Biaxial strain in the plane normal to [001] needed for a given shortest interatomic distance in Sn (I4_1/amd)

For Sn (I4_1/amd), the aim is to locate the biaxial strain in the plane normal to [001] at which the shortest interatomic distance equals 3.038 Å within 0.003 Å. The runs below were done with r2SCAN in the unnamed code. For this question the available runs cover -4.86, -1.82, -0.69, -0.45, 0, +0.64, +0.74 and +1.04 % only.

The first run, at 0 %, gives 3.049 Å. The value so far is too high, and since stretching a crystal usually moves its atoms apart, the next setting to try is -1.82 %, which gives 3.000 Å. A straight line through the last two runs reaches the target at about -0.41 %. The nearest available setting is -0.45 %, which gives 3.037 Å. At -0.45 % the calculation gives 3.037 Å, which is close enough to 3.038 Å. In all, three runs were needed.